Calculations with PBEsol in CP2K 2026.2 are used to locate the share of S replaced by P at which the mean nearest-neighbour distance of YS (rock salt) equals 2.752 Å to within 0.004 Å. Runs are available only at 0, 25, 50, 75 and 100 %.

The first run, at 50 %, gives 2.766 Å. Since the result lies above the target and the direction of change is not yet known, a second run follows at 0 %: 2.729 Å. A straight line through the last two runs reaches the target at about 31 %. The nearest available setting, 25 %, gives 2.749 Å. The result matches the target of 2.752 Å within the tolerance, so the search stops after three runs.